Among 8 crystals that contain iron, one with a density of 10.7 g/cm³ within 0.3 g/cm³ is sought. MACE-MPA-0 calculations in MACE 0.3.16, one candidate at a time. Each candidate with its mean atomic mass, known beforehand:

| candidate | mean atomic mass (u) |
|---|---|
| Fe2Ni4PdPt (Pmm2) | 81 |
| Fe2Ni3Pt2 (I4/mmm) | 97 |
| VFe2CoN (Pmmm) | 47 |
| SrCaFeBiO6 (F-43m) | 49 |
| Fe2Pd3Pt3 (P4mm) | 127 |
| Mg3FeF8 (Cmmm) | 23 |
| Fe6Ge2C (P-62m) | 55 |
| Fe2CoPd (Amm2) | 69 |

Previous results for crystals that contain iron mostly pair a higher mean atomic mass with a higher density, and candidates are chosen accordingly.

The first candidate, Fe2Pd3Pt3, gives 14.2 g/cm³. The value is above the target, so the next candidate has a lower mean atomic mass. This is Fe2Ni3Pt2 (97 u), which gives 12.5 g/cm³. A straight line through the last two results gives a mean atomic mass of about 65 u. The nearest candidate left, Fe2CoPd with 69 u, gives 9.0 g/cm³. By a straight line through the last two results, the target lies near a mean atomic mass of 83 u. Fe2Ni4PdPt, at 81 u, comes nearest and gives 10.8 g/cm³. This crystal is the one looked for, and the search ends here.